We searched for the pressure that brought the mean nearest-neighbour distance of WMoTe4 (P-6m2) to 2.725 Å, within 0.001 Å, using rev-vdW-DF2 calculations performed with VASP 6.6.1. The grid of settings comprised 0, 1.5, 3, 4.5 and 6 GPa only.

The initial setting was 0 GPa, giving 2.734 Å. The value obtained so far was too high. Since pressure usually brings the atoms closer together, the next run used 1.5 GPa, which gave 2.726 Å. With this result inside the tolerance, the search ended.